The aim is to find the biaxial strain in the (010) plane that brings the mean nearest-neighbour distance of TiTaSi2 (Immm) to 2.57 Å, within 0.01 Å. This is done by a sequence of calculations with PBE in VASP 6.6.1. The settings open to calculation are restricted to 0, +1, +2 and +3 %.

The search is begun at +1 %, where 2.61 Å is obtained. The value obtained so far is too high. Since stretching a crystal usually moves its atoms apart, the next run is made at 0 %, which gives 2.58 Å. With this result the target of 2.57 Å is reached within the tolerance, and the search is ended.